Using PBE+D3(BJ) in Quantum ESPRESSO, we calculate the effective hole mass of one candidate at a time, looking among 11 crystals of three elements for one that gives 1.19 mₑ within 0.06 mₑ. The geometry of each crystal comes from an earlier relaxation with PBE, a separate method. From earlier calculations, we already know the minimum direct gap of each candidate. They are listed here.

```
candidate         minimum direct gap (eV)
Al5P4N (Imm2)                       0.610
Zn2TeSe (P3m1)                      0.441
GaBP2 (R3m)                         1.167
Si2CO6 (C2)                         6.139
MgZn6O7 (Imm2)                      0.912
Al2BN3 (Immm)                       3.437
MgZnSe2 (P3m1)                      1.546
Al2AsP (R3m)                        2.084
LiAlO2 (R-3m)                       6.312
Na3BrCl2 (P-6m2)                    3.889
Al2GaN3 (Immm)                      2.634
```

Earlier results for crystals of three elements show that those with a larger minimum direct gap mostly have a larger effective hole mass. We can use this to guide our choice. Starting with LiAlO2, we get an effective hole mass of 1.83 mₑ. The result is above the target. Following the rule of thumb, we move to a smaller minimum direct gap and choose Na3BrCl2 (3.889 eV), which gives 1.15 mₑ. This lies within the tolerance, so the search ends with this crystal.